This part of the report searches for the share of Si replaced by Bi that gives Ti3IrSi4 (Pm) a lattice parameter c of 6.23 Å, within 0.02 Å, based on calculations with r2SCAN in the unnamed plane-wave code. Only the settings 0, 6.25, 12.5 and 25 % were available for the runs.

The first run, at 12.5 %, gives 6.51 Å. This is too high, and one run alone does not show which way to go, so a second run was made at 6.25 %, which gives 6.28 Å. Because the last step was in the right direction but too small, 0 % was tried next, further along, and it gives 6.22 Å. This is close enough to the target of 6.23 Å, so the search ended after three runs.